Our target is an electron affinity of 5.71 eV, with a tolerance of 0.06 eV. The candidates are 15 sheets that contain sulfur. We compute their electron affinities one by one with HSE06 in VASP. All crystal structures had been optimized with PBE before the calculations. Earlier calculations provide one number per candidate, the band gap. The table shows them.

| candidate | band gap (eV) |
|---|---|
| Hf2Sn2TeSe4S3 | 0.6 |
| GeBiSbS4 | 1.5 |
| ZrTiPtS6 | 1.7 |
| NbCoS4 | 1.2 |
| ZrHfTeSeS2 | 0.7 |
| Hf4TeSe4S3 | 0.7 |
| Pt3Se4S2 | 2.1 |
| Sc4Se3S3 | 2.5 |
| In4Te2SeS | 2.0 |
| GaIn3Te2SeS | 2.0 |
| VReS4 | 1.7 |
| Bi4TeS5 | 1.6 |
| ZrSn2S6 | 1.8 |
| Zn3GeTeSe2S | 2.1 |
| Zr2Se3S | 1.3 |

Among sheets that contain sulfur, a larger band gap mostly goes with a smaller electron affinity. This is known from earlier results. It helps us choose the next candidate.

First we take Zn3GeTeSe2S. Its electron affinity is 3.42 eV.

That value is too low. A smaller band gap should help, so we try ZrHfTeSeS2 (0.7 eV). The result is 5.04 eV.

Too low. Next comes Hf2Sn2TeSe4S3, with a smaller band gap of 0.6 eV. It yields 5.74 eV.

The result agrees with the target 5.71 eV within the tolerance. The search ends with this crystal after three runs.